# On the pressure needed for a given band gap in CdS (zinc blende)

For CdS (zinc blende), the aim is a band gap of 2.28 eV, within 0.01 eV, and the pressure needed for it is sought through calculations with r2SCAN in the unnamed plane-wave code. Runs could be performed at -2, -1, 0, 3, 7, 15, 30, 50, 75 and 100 GPa and at no other settings.

To begin with, a run at 0 GPa gives 1.54 eV. The value falls short of the target, and with only one run the direction is unknown. A second run at -1 GPa gives 1.50 eV. The last two runs, joined by a straight line, point to about 18.5 GPa. The closest available setting, 15 GPa, gives 1.90 eV. On a straight line through the two latest results, the target falls at about 30.2 GPa, and the run at 30 GPa, the nearest available setting, gives 2.07 eV. By a linear estimate from the last two runs, the target lies at about 48.5 GPa. At 50 GPa, the nearest setting available, the value is 2.20 eV. Continuing in the same direction to 100 GPa gives 2.31 eV, since the last step did not go far enough. Drawing a straight line through the last two results puts the target near 86.4 GPa, so the next run is at 75 GPa, the closest setting available. It gives 2.28 eV. That result is within the tolerance, and no further runs were needed.